The task: among 16 crystals of space group Fm-3m, find one with a mean nearest-neighbour distance of 2.955 Å, within 0.050 Å. Each candidate is calculated in turn with SevenNet-0 in SevenNet 0.13.0. The mean atomic mass of each candidate is already known:

```
candidate   mean atomic mass (u)
Li3As                      23.94
K3LaCl6                    46.89
Na3CoF6                    24.19
SrHf2PbO6                  74.78
Sr2TiCrO6                  37.11
Na2YAuCl6                  54.46
Ca6Ge2SO                   43.38
Ca2MgSO6                   23.25
Cs2AgBiCl6                 79.54
Sc2TiAlO6                  26.08
K2SnBr6                    75.15
Na3TlF6                    38.73
Ca6SnPbO2                  59.84
Zr3Sn                      98.10
Rb3Bi                     116.35
Cs2LiLaI6                 117.31
```

For crystals of space group Fm-3m, earlier results help. When the mean atomic mass is higher, the mean nearest-neighbour distance is mostly larger as well. The choice follows this trend. For Rb3Bi, the first candidate, the calculation gives 3.939 Å. That is too high. So a crystal with a lower mean atomic mass comes next: Ca6SnPbO2, whose mean atomic mass is 59.84 u. It gives 2.631 Å. Next comes a linear estimate: a mean atomic mass of about 73.84 u. That points to SrHf2PbO6, whose mean atomic mass is 74.78 u. It gives 2.246 Å. SrHf2PbO6 did not follow the trend. Its result lies further from the target. Clearly mean atomic mass is only part of the picture. The search goes on. To raise the result, a candidate with a higher mean atomic mass is needed, and Zr3Sn (98.10 u) is calculated next, giving 3.076 Å. Too high. We move to a lower mean atomic mass and pick Cs2AgBiCl6 (79.54 u). The result is 2.960 Å. The result matches 2.955 Å within the tolerance. The search among the crystals stops here.